# Searching crystals of three elements for a target maximum zone-centre phonon frequency without LO shift

To find a crystal with a maximum zone-centre phonon frequency without LO shift of 489.1 cm⁻¹ within 10.0 cm⁻¹ among 12 crystals of three elements, candidates are calculated one after another with MACE-MPA-0 in MACE 0.3.16. For each candidate, the mean nearest-neighbour distance is known from earlier calculations and appears in the following table.

| candidate | structure | mean nearest-neighbour distance (Å) |
|---|---|---|
| Ta5WN6 | C2/m | 2.2063 |
| Zn3CdO4 | P3m1 | 2.0203 |
| TiPbS4 | Cmmm | 2.4537 |
| TiAl4Co | Amm2 | 2.5693 |
| Si2PN3 | P2_1 | 1.7189 |
| Sn3Te2S | I4/mmm | 2.9994 |
| LiBiO3 | C2/c | 2.1054 |
| YbZrSi2 | Amm2 | 2.6419 |
| Fe3Co2Pt | P4/mmm | 2.5326 |
| TaNb3P4 | C2/m | 2.4564 |
| CuSnO3 | Pca2_1 | 2.0351 |
| Ti2Al5Ru | P4/mmm | 2.6988 |

Earlier results for crystals of three elements show that those with a larger mean nearest-neighbour distance mostly have a lower maximum zone-centre phonon frequency without LO shift, and this guides the choice of candidates. For LiBiO3, the first candidate, the result is 574.0 cm⁻¹. Since the result exceeds the target, the next choice is Ta5WN6, whose mean nearest-neighbour distance of 2.2063 Å is larger. It yields 483.9 cm⁻¹. This is the crystal that matches 489.1 cm⁻¹, found after two runs.